Which of the crystals that contain niobium has the wanted formation energy

Among 11 crystals that contain niobium, we look for one with a formation energy of -3.15 eV/atom, within 0.10 eV/atom. Each candidate is calculated in turn with PBE in SIESTA.

Each candidate's mean atomic mass is already available, as listed here.

| candidate | structure | mean atomic mass (u) |
|---|---|---|
| TaNbS5 | Pm | 62.0 |
| ZrNbSi4 | F222 | 49.4 |
| Ti3NbO8 | C222 | 30.4 |
| Ca2NbFeO6 | P4/mmm | 32.5 |
| Zr3Hf2NbN6 | P3m1 | 67.3 |
| NbB2 | P6/mmm | 38.2 |
| ZrHfTiNbO8 | I-4 | 44.9 |
| Y2NbBiO7 | Imma | 53.8 |
| NaNbO3 | R-3 | 32.8 |
| TiTaNb2 | P4mm | 103.7 |
| NbAu | P4/mmm | 144.9 |

Earlier results for crystals that contain niobium show that those with a higher mean atomic mass mostly have a higher formation energy. This guides the choice among the candidates.

We begin with NbAu. Its formation energy comes out as 0.06 eV/atom.

The result is above the target. We turn to Y2NbBiO7, whose mean atomic mass is lower at 53.8 u, and obtain -2.78 eV/atom.

Based on a straight line through the last two values, the target lies at a mean atomic mass of approximately 41.9 u. The closest candidate not yet calculated is ZrHfTiNbO8, at 44.9 u, and its result is -3.21 eV/atom.

That settles the search: this crystal is the one wanted.